**Screening of films that contain arsenic for a wanted ionisation energy**

Calculations with HSE06@PBE in GPAW are made for one candidate at a time, to find which of 14 films that contain arsenic has an ionisation energy of 8.8 eV within 0.1 eV. Relaxation of the structures had been carried out beforehand with PBE.

The candidates are listed below together with their band gap, taken from earlier calculations.

```
candidate,crystal structure,film,band gap (eV)
In5AsP4(100),Imm2,4.2 Å,2.370
Al2GaAsN2(100),P2_1,15.5 Å,2.459
Al2InAs2P(100),Imm2,6.1 Å,1.063
Al10Ga5Sb6As9(100),–,"10 Å, Sb at the surface",0.954
MgSnAs2(110),I-42d,4.3 Å,1.873
AlGa2As3(11-20),P3m1,4.1 Å,2.394
AlGa5As6(010),Cm,6.1 Å,0.937
Ga5In10As11N4(11-20),–,"11 Å, N at the surface",0.354
CaCd2As2(11-20),P-3m1,4.5 Å,1.580
Al4SbAsP2(010),Cm,4.1 Å,2.660
ZnAs(100),Pbca,8.6 Å,1.342
Cd2As2O7(110),C2/m,5.6 Å,3.629
GaAs(110),zinc blende,8.1 Å,1.671
GaAlAs2(11-20),R3m,8.1 Å,1.741
```

It is known from earlier results for films that contain arsenic that the ionisation energy is mostly higher when the band gap is larger. The search is directed accordingly. The search starts with Al2InAs2P(100), giving 5.7 eV. The result falls short of the target, and a candidate with a larger band gap is therefore chosen, namely Al4SbAsP2(010) (2.660 eV). It yields 6.1 eV. This is too low, so a crystal with a larger band gap is taken next: Cd2As2O7(110), with 3.629 eV. It gives 8.8 eV. This crystal matches the target of 8.8 eV, and the search is stopped.